### Screening crystals of space group Imma for a target density

Which of 12 crystals of space group Imma has a density of 2.6 g/cm³, within 0.1 g/cm³? We calculated the density with PBE in VASP 6.6.1, one candidate at a time. Below, each candidate is listed together with its known mean atomic mass.

```
candidate,mean atomic mass (u)
LaAlRu,89
TaNbS5,62
YZnIn,90
Mg2NbO4,29
VMnCoS4,42
CaMnSnO4,40
Si5Ge2,41
Si4C,25
BaSnO3,61
LaGaSe3,89
TiSnS4,49
RbTeSeO6,43
```

For crystals of space group Imma, earlier results indicate that the density is mostly higher where the mean atomic mass is higher. The search made use of this relation.

1. The calculation for VMnCoS4, taken first, gives 4.1 g/cm³.
2. As the result exceeds the target, we turned to a crystal with a lower mean atomic mass, namely Mg2NbO4 (29 u), which yields 4.2 g/cm³.
3. Contrary to the rule of thumb, the result for Mg2NbO4 moved away from the target, indicating that the mean atomic mass is not the only factor. Since the result is too high, Si4C, whose mean atomic mass is lower at 25 u, was calculated next, giving 2.6 g/cm³.

As this value matches the target within the tolerance, the search ends with this crystal, after three runs in total.